The search covers 9 crystals that contain nickel and looks for a Fermi velocity of 2.7 ×10⁵ m/s within 0.1 ×10⁵ m/s. Each candidate is calculated in turn with PBE in Quantum ESPRESSO 7.5.

The table lists the volume per atom for each candidate, taken from earlier calculations.

| candidate | volume per atom (Å³) |
|---|---|
| CoNi2Ru (Cmmm) | 11.8 |
| MnNiPdPt (Pmmm) | 13.9 |
| CrFeNiPt (P4mm) | 12.6 |
| Co2NiRu (P-6m2) | 11.8 |
| ZnFeNiAg (Pmm2) | 13.7 |
| InNiCu (P3m1) | 14.7 |
| NiGe (NiAs type) | 14.2 |
| NiBi (NiAs type) | 19.9 |
| Ni2CuRu (P-6m2) | 12.0 |

The choice is guided by earlier results for crystals that contain nickel: a larger volume per atom there mostly comes with a higher Fermi velocity.

The first candidate is NiBi, with a Fermi velocity of 5.9 ×10⁵ m/s.

To lower the result, NiGe is tried, with a smaller volume per atom of 14.2 Å³. It gives 6.5 ×10⁵ m/s.

Against the rule of thumb, NiGe moved the result away from the target. Volume per atom alone does not decide, and the search goes on. Since the value is too high, the next candidate is CoNi2Ru, whose volume per atom is smaller (11.8 Å³). Result: 2.7 ×10⁵ m/s.

The crystal therefore meets the target 2.7 ×10⁵ m/s, which completes the search.